Finding the strain along [1-100] under uniaxial stress at which GaIn3Se4 (P3m1) reaches a wanted uniaxial stress

This search targets a uniaxial stress of 1.4 GPa (within 0.1 GPa) for GaIn3Se4 (P3m1), varying the strain along [1-100] under uniaxial stress. All runs use PBE+D3(BJ) in the unnamed code. Runs can be performed at -2.4, -1.2, +1.2 and +2.4 %, but not at any intermediate setting.

Starting at −2.4 %, we obtain −1.4 GPa. The result so far is too low. Since more stretching needs more tensile stress, we move to −1.2 %, which gives −0.7 GPa. The last two runs suggest, on a straight line, a setting of about +2.4 %. We use +2.4 % and get 1.4 GPa. This matches the target of 1.4 GPa within the tolerance, so the search ends.